# Tuning the density of NiPS3 (C2/m) by biaxial strain in the (001) plane

Calculations with PBE+D3(BJ) in GPAW 26.7.0 are used to determine the biaxial strain in the (001) plane at which NiPS3 (C2/m) has a density of 3.55 g/cm³, within 0.01 g/cm³. Calculations are available only at -1, -0.5, 0, +0.5 and +1 %, so the question can be answered only for these settings.

For the first run, at -0.5 %, the value obtained is 3.52 g/cm³. As the result is too low and stretching a crystal usually lowers its density, the search moves to -1 %. That run gives 3.55 g/cm³. With this value inside the tolerance, no further runs are needed.